# Screening crystals that contain indium by formation energy

Which of these 8 crystals that contain indium has a formation energy of -0.751 eV/atom, within 0.020 eV/atom? We find out by running r2SCAN+D3(BJ) in VASP on one candidate at a time. The table below collects the mean nearest-neighbour distance of each candidate, as earlier calculations give it.

| candidate | structure | mean nearest-neighbour distance (Å) |
|---|---|---|
| In4SeS3 | P-6m2 | 2.55 |
| In4Sb3P | P-43m | 2.68 |
| In6TeSe2S3 | Cm | 2.58 |
| InB3N4 | C2/m | 1.55 |
| ScInS3 | P3m1 | 2.46 |
| GaInGe2Te6 | P312 | 2.61 |
| NaSrIn3P4 | P-43m | 2.64 |
| InSbTe2Se | R3m | 2.92 |

For crystals that contain indium, earlier results tell us something useful: when the mean nearest-neighbour distance is larger, the formation energy is mostly higher too. So we let the mean nearest-neighbour distance steer the search. We start with In4Sb3P, and its formation energy comes out at -0.215 eV/atom. Too high. We move to a smaller mean nearest-neighbour distance and take ScInS3, whose mean nearest-neighbour distance is 2.46 Å. It gives -1.346 eV/atom. Fitting a straight line to the last two results, we land at a mean nearest-neighbour distance of roughly 2.58 Å. Among those left, In6TeSe2S3 is closest with 2.58 Å, and it gives -0.655 eV/atom. If we draw a straight line through the last two points, the target sits near a mean nearest-neighbour distance of 2.56 Å. The closest remaining candidate is In4SeS3, at 2.55 Å, and it gives -0.722 eV/atom. The target is -0.751 eV/atom, and the results plus the guiding rule place the wanted mean nearest-neighbour distance somewhere between 2.46 Å and 2.55 Å. When we check the candidates we have not run yet, none of them has a mean nearest-neighbour distance in that band. The search therefore ends here, with In4SeS3 closest at -0.722 eV/atom.